## Finding the strain along [010] under uniaxial stress that gives ZrTiSe4 (P2/m) its desired volume per atom

The aim here is to find the strain along [010] under uniaxial stress at which ZrTiSe4 (P2/m) attains a volume per atom of 23.928 Å³, to within 0.020 Å³. The answer comes from calculations with rVV10, run in VASP. Within this study, a crystal can be computed at -3, -2, -1 and 0 % only.

At 0 %, the starting point, the calculation returns 24.307 Å³. It is well established that stretching a crystal usually gives it more volume. As the current result was too high, the setting -2 % was the sensible next choice, and it returned 24.056 Å³.

The two latest results, joined by a straight line, suggest about -3.0 %. At -3 %, the closest available value, the calculation gives 23.924 Å³. That is close enough to the target of 23.928 Å³, so the search stops after three runs.